### Matching the mean nearest-neighbour distance of ZrCdB2O6 (R-3) to a target value through the biaxial strain in the (0001) plane

At which biaxial strain in the (0001) plane does the mean nearest-neighbour distance of ZrCdB2O6 (R-3) come to 1.5678 Å, within 0.0007 Å? This is determined with PBE in VASP 6.6.1. No settings other than -1, 0, +1 and +2 % were considered in the runs.

A first run at 0 % gives 1.5582 Å. It is known that stretching a crystal usually moves its atoms apart. As the current value is too low, +2 % is run next and gives 1.5676 Å. With 1.5676 Å at +2 %, the target is reached, and the search is completed after two runs.